The task is to find the pressure at which MgZnO2 (Cm) has a volume per atom of 12.108 Å³, to within 0.030 Å³, using calculations with PET-OMat-S in UPET 0.3.1. Keep in mind that runs are available only at 0, 2, 4 and 6 GPa, so the answer has to be one of these values.

At 0 GPa, where we start, the calculation gives 12.307 Å³. Our current result is too high, and we know that pressure lowers the volume per atom. This tells us which side of the range to search, and the next run, with 2 GPa, gives 12.108 Å³. Since the value now falls within the tolerance, no further runs are needed, and the search finishes after two runs.